For YNb3C3 (P-6m2) I look for the biaxial strain in the (0001) plane that brings the density of states near the Fermi level to 0.538 states/eV per atom within 0.030 states/eV per atom. The runs are PBE calculations done in GPAW. The available settings are limited to -3, -1.5, 0, +1.5 and +3 %. No other settings can be run.

A first calculation at 0 % yields 0.752 states/eV per atom.

This lies too high, but from one point I cannot tell which way the setting should move. A second run at -3 % gives 0.523 states/eV per atom.

With 0.523 states/eV per atom at -3 %, the target of 0.538 states/eV per atom is met. The search took two runs.